To find at which biaxial strain in the (001) plane the band gap of Si2GeSn3N8 (Pm) comes to 1.22 eV, within 0.01 eV, we ran calculations with PBE+D3 in SIESTA 5.4.2. Before these calculations, the structures were relaxed with PBEsol. The available settings are limited to -3.6, -2.4, -1.2 and 0 %, and no runs are possible between or beyond them.

At 0 %, the first calculation gives 1.32 eV.

The starting setting sat at the edge of what is available, and the value it produced is too high. That leaves only settings on one side. Running −2.4 % next gives 1.22 eV. The value falls within the tolerance of the target, which completes the search in two runs.